Question: at which strain along [0001] under uniaxial stress does the uniaxial stress of Si3GeO8 (P3) reach -3.32 GPa, within 0.30 GPa? Answered with PBEsol calculations in VASP. Runs are limited to -1.6, -0.8, +0.8 and +1.6 %.

The first run, at +1.6 %, gives 3.13 GPa. So far the result is too high. Because more stretching needs more tensile stress, the search moves to +0.8 %. The result there is 1.56 GPa. From a linear estimate, the target lies at about -1.69 %. Running the nearest setting, -1.6 %: -3.11 GPa. Result at -1.6 %: -3.11 GPa, which meets the target.